Finding the thickness of a film with (11-20) faces that gives HgZnTe2 (R3m) a target electron affinity

The search looks for the thickness of a film with (11-20) faces that brings the electron affinity of HgZnTe2 (R3m) to 3.66 eV within 0.03 eV, using PBE calculations in VASP 6.6.1. Runs are possible only at 4.5, 6.8, 9.1 and 11.3 Å.

The search starts at 6.8 Å with a result of 4.10 eV. This is too high, and one run does not show which way to go, so a second run is made at 9.1 Å. It gives 4.12 eV. Since the last step led away from the target, the search turns to 4.5 Å, which gives 3.64 eV. This is within the tolerance, so the search ends.